Here, PBE calculations in GPAW locate the share of Ga replaced by Al that gives Hf2Ga (I4/mcm) a lattice parameter c of 5.305 Å to within 0.002 Å. Runs are possible at 0, 25, 50, 75 and 100 % only.

The initial setting is 25 %, and the result is 5.296 Å. This is below the target. One run does not show which way to move, so a second run follows at 50 %. It gives 5.283 Å. A straight line through the last two runs reaches the target at about 8 %. The nearest available setting is 0 %, and it gives 5.306 Å. This meets the target of 5.305 Å within the tolerance, so no further run follows.